# Searching crystals with the half-Heusler structure for a target maximum zone-centre phonon frequency without LO shift

Out of 13 crystals with the half-Heusler structure, we want one whose maximum zone-centre phonon frequency without LO shift comes to 194.3 cm⁻¹, with a tolerance of 7.0 cm⁻¹. The maximum zone-centre phonon frequency without LO shift is computed with LDA in SIESTA 5.4.2, one candidate after another. We start from the mean nearest-neighbour distance of each candidate, which earlier calculations provide. The table shows the values.

```
candidate  mean nearest-neighbour distance (Å)
LiAlSi                                    2.54
TaNiSi                                    2.41
TiPdGe                                    2.53
AlCuIr                                    2.42
NbNiSi                                    2.42
VIrSi                                     2.45
LiGaAu                                    2.58
TiIrSb                                    2.63
NaAlGe                                    2.70
HfIrSb                                    2.70
MgPtSb                                    2.71
HfPtGe                                    2.62
InTlPt                                    2.78
```

For crystals with the half-Heusler structure, earlier results suggest that the mean nearest-neighbour distance and the maximum zone-centre phonon frequency without LO shift move in opposite directions: a larger mean nearest-neighbour distance mostly means a lower maximum zone-centre phonon frequency without LO shift. The choice of candidate follows this rule. For NbNiSi, the first crystal we try, the result is 317.9 cm⁻¹. That is too high, so we move to a crystal with a larger mean nearest-neighbour distance: HfPtGe, at 2.62 Å. It gives 195.7 cm⁻¹. Its value is close enough to 194.3 cm⁻¹, which makes it the crystal we wanted. The search took two runs.